Finding the biaxial strain in the (10-10) plane that gives HfSiO4 (P-6m2) a wanted volume per atom

We want the volume per atom of HfSiO4 (P-6m2) to come to 23.572 Å³, within 0.030 Å³, by changing the biaxial strain in the (10-10) plane. Calculations with SevenNet-0 in SevenNet show when it does. The choice is limited to -2, -1, 0, +1 and +2 %, the only settings at which runs can be made.

The first run, at −2 %, gives 23.031 Å³. The current value is too low. Since stretching a crystal usually gives it more volume, we choose −1 %, and the result is 23.200 Å³. Draw a straight line through the last two results: it hits the target near +1.2 %. The nearest setting we can use is +1 %, and it gives 23.508 Å³. Right direction, but not far enough. The next run, at +2 %, gives 23.647 Å³. Neither +1 % nor +2 % lands within the tolerance, although their results lie on either side of 23.572 Å³. Of the two, +1 % comes closest, with 23.508 Å³. Linear interpolation suggests the target would be met at about +1.5 %.